Which of these 11 crystals of space group Cmmm has a density of states near the Fermi level of 0.217 states/eV per atom, give or take 0.030 states/eV per atom? One candidate at a time, BLYP calculations in VASP answer that. Here is the mean nearest-neighbour distance for each candidate, taken from earlier calculations:

| candidate | mean nearest-neighbour distance (Å) |
|---|---|
| Zr3VC4 | 2.28 |
| ZrNb3C4 | 2.28 |
| HfTi2N | 2.14 |
| Zr3TaC4 | 2.32 |
| Zr3NbC4 | 2.33 |
| ZrTa3C4 | 2.27 |
| ZrHf3C4 | 2.35 |
| HfMo2N | 2.18 |
| HfWO4 | 2.06 |
| HfW2N | 2.19 |
| ZrTi3C4 | 2.22 |

The choice is guided by a trend seen in earlier results for crystals of space group Cmmm: a larger mean nearest-neighbour distance mostly goes with a lower density of states near the Fermi level.

1. I began with ZrTa3C4 and got a density of states near the Fermi level of 0.320 states/eV per atom.
2. That is too high, so a crystal with a larger mean nearest-neighbour distance comes next: Zr3TaC4, whose mean nearest-neighbour distance is 2.32 Å. It gives 0.227 states/eV per atom.

This crystal matches 0.217 states/eV per atom within tolerance, which ends the search.